This section searches 10 crystals that contain bismuth for a volume per atom of 25.76 Å³ ± 0.40 Å³. Calculations use PBE in the unnamed plane-wave code, one candidate at a time.

Known values of mean atomic mass for all candidates:

```
candidate,mean atomic mass (u)
BiS7 (P-3m1),54
Zn3Bi2 (P4/mmm),123
B2Bi3 (P6/mmm),130
EuBi (CsCl type),180
InBiO (P4/mmm),113
CdBi2 (P6_3/mmc),177
Si2Bi (P6_3/mmc),88
In3BiSb2 (P3m1),133
Bi2As (I4/mmm),164
BiTe (rock salt),168
```

In earlier results for crystals that contain bismuth, mean atomic mass and volume per atom mostly rise together: a higher mean atomic mass means a larger volume per atom. This informs which candidate is tried. The search starts with In3BiSb2, which gives 37.75 Å³. The result exceeds the target. The next choice, BiS7, has a lower mean atomic mass of 54 u and gives 25.77 Å³. This crystal fits the search, which ends after two runs.